The task is to find the biaxial strain in the (001) plane at which AlGa2BN4 (Pm) has a band gap of 2.060 eV, to within 0.030 eV. The calculations use LDA in SIESTA 5.4.2. The choice of settings is limited to -3, -2, -1 and 0 %.

At 0 %, the first calculation yields 2.609 eV. The first result, taken at an end of the range, was too high. This leaves only one direction open. Running with −1 % gives 2.461 eV.

A straight line through the last two points hits the target at about −3.7 %. At −3 %, the closest available, we obtain 2.074 eV. This meets the target of 2.060 eV within the tolerance, and the search stops.